## Locating a wanted formation energy among crystals of space group Cm that contain carbon

This entry searches 8 crystals of space group Cm that contain carbon for a formation energy of 0.6954 eV/atom within 0.0500 eV/atom, calculating one candidate at a time by rev-vdW-DF2 in VASP. I list the volume per atom of each candidate as found in earlier calculations.

| candidate | volume per atom (Å³) |
|---|---|
| Ta2W4C5N | 10.70 |
| Si3C5 | 11.58 |
| Ta2W4CN5 | 10.46 |
| Ta2W4C3N3 | 10.54 |
| Te3SeC | 25.61 |
| Pb3C5 | 18.67 |
| Te3CO | 22.24 |
| Te3CS | 24.11 |

Earlier results for crystals of space group Cm that contain carbon show that those with a larger volume per atom mostly have a higher formation energy, and I use this to guide the choice. Ta2W4C5N comes first and gives −0.3531 eV/atom. The result stays under the target, so the next candidate should have a larger volume per atom. For Te3CO, with 22.24 Å³, I get 0.4243 eV/atom. That is too low, so I turn to a crystal with a larger volume per atom: Te3CS, whose volume per atom is 24.11 Å³. It gives 0.6685 eV/atom. This crystal fits 0.6954 eV/atom, and it ends the search after three runs.